### Finding the biaxial strain in the (0001) plane that gives ZnBeTeSe (P3m1) a chosen strain normal to the plane

At which biaxial strain in the (0001) plane does the strain normal to the plane of ZnBeTeSe (P3m1) reach 1.5 %, within 0.1 %? Calculations with PBEsol in GPAW 26.7.0 answer this. Calculations are available only at the following settings: -3, -1.5, +1.5 and +3 %.

We start at -1.5 % and obtain 0.7 %.

The value so far is too low. Since a crystal that is stretched in a plane usually gets thinner across it, the next setting should lie on the side this indicates, so we try -3 %. It gives 1.5 %. So the answer is -3 %, where the value is 1.5 %. The search needed two runs.